To find which of 11 crystals of space group I4/mmm reaches an elastic constant C12 of 67.10 GPa within 4.00 GPa, we ran PBE calculations in Quantum ESPRESSO, one candidate at a time.

Values of formation energy for all candidates were available from earlier calculations:

```
candidate  formation energy (eV/atom)
TiH2                          -0.5075
Sr4Sb2O                       -1.5860
AgAuSn                        -0.1069
Sc2InN3                       -1.1427
Sc4InN5                       -1.4592
NiCuSn                        -0.0939
ZrH2                          -0.5890
Na4BrCl3                      -1.7890
SrSi2                          0.0943
AuPdSn                        -0.3030
Li4AgCl5                      -1.5538
```

Earlier results had shown that, for crystals of space group I4/mmm, the formation energy and elastic constant C12 mostly rise together, a higher formation energy going with a higher elastic constant C12. This informed the choice.

For ZrH2, the first candidate, the result was 94.22 GPa.

Too high. The next candidate, Sc2InN3, had a lower formation energy of -1.1427 eV/atom and came out at 68.64 GPa.

The result was within the tolerance, and the search ended with this crystal.